At what strain along [11-20] under uniaxial stress does the phonon-limited electron mobility at 300 K along the stress of SiC (P-6m2) reach 254 cm²/(V s), within 5 cm²/(V s)? To be settled by rev-vdW-DF2 calculations in Quantum ESPRESSO 7.5. Mobilities combine HSE06 bands (VASP) with GGA electron–phonon couplings (Quantum ESPRESSO). We are restricted to -3, -2, -1 and 0 %. Any other setting cannot be run.

Run 1, at 0 %, gives 287 cm²/(V s).
An end setting was used first and its value is too high. Only one side is left to search, and -1 % comes next, with 277 cm²/(V s).
A straight line through the last two runs reaches the target at about -3.3 %. Nearest available setting is -3 %, which gives 196 cm²/(V s).
Drawing a straight line through the last two points puts the target near -1.6 %. The closest setting on offer is -2 %. Result: 257 cm²/(V s).
That meets the target of 254 cm²/(V s) within tolerance. No further runs needed.